We next determine the biaxial strain in the (010) plane that gives AlInO3 (Cm) a mean nearest-neighbour distance of 1.9085 Å, within 0.0020 Å, through a series of PET-OMAD-S calculations in UPET. Runs are available at -0.8, 0, +0.8 and +1.6 % and at no other settings.

A first run at +1.6 % returns 1.9128 Å.

The value so far is too high. Since stretching a crystal usually moves its atoms apart, the next run moved to +0.8 %, which gave 1.9053 Å. The search ends without a match. Settings +0.8 % and +1.6 % are neighbours, and their results bracket the target of 1.9085 Å without either falling within the tolerance. The closest is +0.8 %, with 1.9053 Å. Interpolating linearly between them puts the target at roughly +1.14 %.